For Pt4Si3Ge (Pm), the Debye temperature is to be brought to 359.62 K, within 4.00 K, by choice of share of Pt replaced by Pd. Each run is a calculation with PET-MAD-S 1.6 in UPET. Admissible settings: 25, 50, 75 and 100 %. No intermediate values can be computed.

A first calculation at 25 % returns 298.88 K.

The first run, made at the end of the available range, gave too low a value. This leaves the settings on one side only. Of these, 50 % is next, and it yields 345.01 K.

Right direction, too short a step. The next run, at 75 %, gives 358.65 K.

The result lies within the tolerance, and the search stops here, after three runs.